We want to find the pressure at which ScAgO3 (P6_3cm) has a lattice parameter a of 6.169 Å, within 0.006 Å. The runs are done with PBE, using VASP. It is worth stating the constraint explicitly: the only settings available for runs are 0, 2, 4 and 8 GPa.

Starting at 0 GPa, we find 6.204 Å.

The value so far is too high. Since pressure usually shortens the lattice parameters, the next setting should lie on the side this indicates, and so we take 2 GPa, which gives 6.171 Å. That meets the tolerance, and we can stop after two runs.